# Share of In replaced by Sn and the lattice parameter a of In2SbAs (P-4m2)

The aim was to find the share of In replaced by Sn at which the lattice parameter a of In2SbAs (P-4m2) reached 4.5743 Å, within 0.0050 Å. Each run was a PET-OMat-S+D3(BJ) calculation in UPET 0.3.1. No runs were possible at settings other than 0, 6.25, 12.5 and 25 %.

The first run, at 6.25 %, gave 4.4940 Å.

The value was below the target. With only one run the direction was unknown, so a second run followed at 0 %, giving 4.4832 Å.

Since the value had moved away from the target, the next setting was 12.5 %, in the other direction. It gave 4.5104 Å.

The direction was right, but the target was not yet reached, so 25 % came next and gave 4.5736 Å.

That value was close enough to 4.5743 Å, and the search stopped there, having taken four runs.